Looking for the share of N replaced by C that puts the formation energy of Ta2N (P-31m) at -1.0392 eV/atom to within 0.0200 eV/atom, using PBEsol calculations in the unnamed plane-wave code. The available settings are limited to 0, 33.3, 66.7 and 100 %, and the answer must be sought among these.

Run 1 at 66.7 % gives -0.7818 eV/atom.

That is too high, and one run doesn't show which way to go, so we tried 33.3 % next. It gives -0.9379 eV/atom.

A straight line through the last two runs hits the target at about 12 %. The nearest available setting is 0 %, which gives -1.0526 eV/atom.

Close enough to -1.0392 eV/atom, so we're done.

All runs so far, in the order we ran them:

```
share replaced (%)  formation energy (eV/atom)
66.7                                   -0.7818
33.3                                   -0.9379
0                                      -1.0526
```